One of 9 sheets that contain antimony is to be identified whose interlayer binding energy comes to 0.2560 J/m², within 0.0080 J/m². The candidates are calculated in turn with PBE+D3(BJ) in VASP. The layer spacing of each candidate is known from earlier calculations and is listed in the following table.

```
candidate                           form  layer spacing (Å)
BiSbTe3    parallel, Te over a deeper Te              10.08
ScGeSbSe4           parallel, Se over Se              13.42
InSbTeSe2  parallel, Te over a deeper Se               9.52
InSbTe3             parallel, Te over Sb              10.01
ScSbTe2Se           parallel, Se over Sc              10.03
Sb2TeSe2         turned 180°, Se over Te              10.61
InSbTe2Se           parallel, Te over Te              10.60
GaSbTeSe2        turned 180°, Se over Se               9.53
BiSbTe2Se           parallel, Te over Bi              10.22
```

Among sheets that contain antimony, a larger layer spacing has mostly gone with a lower interlayer binding energy in earlier results, and the choice is made accordingly.

Starting with ScSbTe2Se, one obtains 0.3670 J/m². Being above the target, the result points to a crystal with a larger layer spacing. For Sb2TeSe2, with 10.61 Å, the calculation gives 0.2402 J/m². Joining the two most recent results by a straight line indicates a layer spacing of about 10.54 Å. Among those left, InSbTe2Se (10.60 Å) lies nearest and gives 0.2480 J/m². Since this crystal matches the target of 0.2560 J/m², the search concludes with it.